Among 13 crystals of space group Cmcm, a crystal with a maximum zone-centre phonon frequency without LO shift of 157.67 cm⁻¹, within 10.00 cm⁻¹, was sought. Candidates were calculated one after another with PET-OMAD-S in UPET 0.3.1. Earlier calculations had already given the mean nearest-neighbour distance of every candidate. These values were as follows.

<table>
<tr><th>candidate</th><th>mean nearest-neighbour distance (Å)</th></tr>
<tr><td>YGa</td><td>2.8012</td></tr>
<tr><td>K2AuP</td><td>2.8313</td></tr>
<tr><td>Zr2HfN3</td><td>2.2450</td></tr>
<tr><td>BaPb</td><td>3.3684</td></tr>
<tr><td>CaSn</td><td>3.0594</td></tr>
<tr><td>In2PbP2</td><td>2.5919</td></tr>
<tr><td>K2AuBi</td><td>3.1160</td></tr>
<tr><td>CaGe</td><td>2.8236</td></tr>
<tr><td>SrSn</td><td>3.1748</td></tr>
<tr><td>ZrSi</td><td>2.5876</td></tr>
<tr><td>CaSi</td><td>2.7407</td></tr>
<tr><td>HfNi</td><td>2.6109</td></tr>
<tr><td>AgHgS</td><td>2.5206</td></tr>
</table>

Earlier results for crystals of space group Cmcm had shown that those with a larger mean nearest-neighbour distance mostly had a lower maximum zone-centre phonon frequency without LO shift. This guided the choice of candidates.

1. First, BaPb was calculated, giving 103.44 cm⁻¹.
2. The value lay below the target. SrSn, with a smaller mean nearest-neighbour distance of 3.1748 Å, was calculated next and gave 150.70 cm⁻¹.

With this result, the crystal that had been sought was found after two runs.